The question here is at which share of As replaced by P the mean nearest-neighbour distance of Al4SbAs3 (Amm2) reaches 2.44 Å, within 0.01 Å. Calculations with PBE in VASP answer it. One thing to be aware of is that the setting cannot be varied freely. Runs are possible at 0, 33.3, 66.7 and 100 % and at no other values.

At 100 %, the starting point, the result is 2.42 Å. Starting at an extreme setting has a useful consequence here: the value was too low, so every remaining candidate lies on the same side. The next run used 33.3 % and returned 2.47 Å. From the last two runs, a linear estimate gives about 73 %. Taking the nearest available setting, 66.7 %, the result is 2.45 Å. This result is within the tolerance, which ends the search.